Target: a maximum zone-centre vibration frequency of 367 cm⁻¹ for GaIn2Sb2P (I-4m2), within 4 cm⁻¹. Setting varied: share of In replaced by Al. Method: r2SCAN in the unnamed plane-wave code. The data set covers 0, 25, 50, 75 and 100 % and no other settings.

The first run, at 75 %, gives 377 cm⁻¹. This is above the target, and the direction is not yet known. The next run is at 100 % and gives 381 cm⁻¹.

Wrong direction. A run at 50 %, on the other side, gives 376 cm⁻¹. This is closer, but not close enough. We go further, to 25 %. The result is 364 cm⁻¹. This is close enough to 367 cm⁻¹. The search is complete.